I want to know at which biaxial strain in the (11-20) plane the minimum direct gap of LuH3O3 (P6_3) reaches 4.12 eV, within 0.01 eV. I answer this with PBE calculations in CP2K. The geometries come from an earlier relaxation with PBEsol. The available runs cover -3, -1.5, 0, +1.5 and +3 % and nothing in between.

The first run, at +1.5 %, gives 4.20 eV. That is too high, and one run does not tell me which way to go, so I try +3 % next. It gives 4.12 eV. This result meets the target within the tolerance, and two runs were enough.